Searching zinc-doped crystals for a crystal with the wanted maximum gap near the Fermi level

The task is to find, among 10 zinc-doped crystals, one whose maximum gap near the Fermi level is 1.8 eV, within 0.1 eV. I calculate candidates one by one with r2SCAN in VASP 6.6.1.

Earlier calculations give the distance to the site's neighbours for each candidate, listed below.

| candidate | crystal structure | defect | mean distance to neighbours (Å) |
|---|---|---|---|
| CuCSN | P6_3mc | Zn-doped, cell of 32 atoms | 1.989 |
| Ga6As5P | P3m1 | Zn-doped, cell of 36 atoms | 2.416 |
| GaP | wurtzite | Zn-doped, cell of 36 atoms | 2.349 |
| Al3GaBiAs3 | R3m | Zn-doped, cell of 32 atoms | 2.466 |
| Ba2AlSbO6 | Fm-3m | Zn-doped, cell of 40 atoms | 2.079 |
| Li2ZrTeO6 | R3 | Zn-doped, cell of 40 atoms | 1.988 |
| Al2CdS4 | I-4 | Zn-doped, cell of 35 atoms | 2.324 |
| RbMgBO3 | P6_3/mmc | Zn-doped, cell of 36 atoms | 1.843 |
| GaAlP2 | P-4m2 | Zn-doped, cell of 32 atoms | 2.362 |
| CsAu | CsCl type | Zn-doped, cell of 32 atoms | 3.848 |

For zinc-doped crystals, earlier results show the maximum gap near the Fermi level mostly falling as the distance to the site's neighbours rises. I use this to pick the next candidate. First comes Zn-doped RbMgBO3. Its maximum gap near the Fermi level is 4.4 eV. The value is too high. Next is Zn-doped Al3GaBiAs3, with a larger distance to the site's neighbours of 2.466 Å, and it gives 0.4 eV. Going by a straight line through the last two results, the target lies near a distance to the site's neighbours of 2.248 Å. The closest remaining candidate is Zn-doped Al2CdS4, at 2.324 Å, which gives 3.1 eV. A linear estimate places the target at a distance to the site's neighbours near 2.392 Å. Among the remaining crystals, Zn-doped Ga6As5P with 2.416 Å is closest. It gives 1.1 eV. Since the result lies below the target, I pick Zn-doped GaP, whose distance to the site's neighbours is smaller at 2.349 Å. It gives 1.7 eV. It falls within the tolerance, so this crystal is the one, found after five runs.